Task: among 9 crystals of space group R-3m, identify one whose formation energy is -1.3126 eV/atom to within 0.2000 eV/atom. The formation energy is obtained with PBEsol calculations in VASP, one crystal at a time.

Each candidate's mean atomic mass is already available and is listed here.

| candidate | mean atomic mass (u) |
|---|---|
| AlGaCu6F12 | 35.3 |
| Cu4GeTe5 | 96.5 |
| Au2IN3 | 93.8 |
| CsYF4 | 49.6 |
| Mn2SeO | 51.2 |
| RbYF4 | 41.7 |
| KYF4 | 34.0 |
| W3Mo4 | 133.6 |
| Nb2CO | 53.5 |

For crystals of space group R-3m, earlier results show the formation energy is mostly higher where the mean atomic mass is higher. That points the way. We begin with KYF4, which gives -3.7326 eV/atom. The result is too low, so a crystal with a higher mean atomic mass comes next: Au2IN3, with a mean atomic mass of 93.8 u. It gives 1.1378 eV/atom. A linear estimate from the last two results gives a mean atomic mass of roughly 63.7 u. The closest remaining candidate is Nb2CO, at 53.5 u, which gives -1.2792 eV/atom. This crystal therefore meets the requirement, which ends the search.